At what biaxial strain in the (001) plane does the volume per atom of Zn2SeS (P-4m2) come to 21.30 Å³, within 0.03 Å³? To answer this, we ran calculations with Stillinger-Weber in LAMMPS at a sequence of settings. The set of settings we were able to run comprises -1, 0, +1 and +2 % and nothing else.

The first run, at 0 %, gave 21.48 Å³. Since stretching a crystal usually gives it more volume, and the value found so far was too high, the search shifted to −1 %, where the result was 21.28 Å³. That is close enough to the target of 21.30 Å³, and no further runs were needed. Exactly 21.30 Å³ would, on interpolating between the runs, be reached at about −0.90 %.